# Finding a crystal with a wanted maximum zone-centre phonon frequency without LO shift among crystals of space group P4mm

This search covers 10 crystals of space group P4mm. The aim is a maximum zone-centre phonon frequency without LO shift of 388.52 cm⁻¹, with a tolerance of 20.00 cm⁻¹, and the maximum zone-centre phonon frequency without LO shift is computed with SevenNet-0 in SevenNet 0.13.0 for one candidate at a time. For each candidate, the mean nearest-neighbour distance is known from previous calculations, as listed below.

| candidate | mean nearest-neighbour distance (Å) |
|---|---|
| SrZr2PbO6 | 2.1743 |
| NiAgRu2 | 2.5866 |
| SrHf2PbO6 | 2.1804 |
| SrCaCu2Bi4 | 3.0352 |
| Ga4NiCu4Pt | 2.5349 |
| CoNi3Si2Ge2 | 2.3611 |
| SrTi2PbO6 | 2.0603 |
| K3Nb2BiO9 | 2.2041 |
| Al2CoPtRu2 | 2.5122 |
| LaAg2SbSe2O2 | 2.5245 |

Within crystals of space group P4mm, earlier results link a larger mean nearest-neighbour distance to a lower maximum zone-centre phonon frequency without LO shift in most cases. This relation shapes the choice of candidates. For the first candidate, Ga4NiCu4Pt, the result is 241.76 cm⁻¹. That is too low, so the next candidate should have a smaller mean nearest-neighbour distance. We chose CoNi3Si2Ge2, whose mean nearest-neighbour distance is 2.3611 Å, and it gives 395.14 cm⁻¹. With this value inside the tolerance, the search is complete and this crystal is the answer.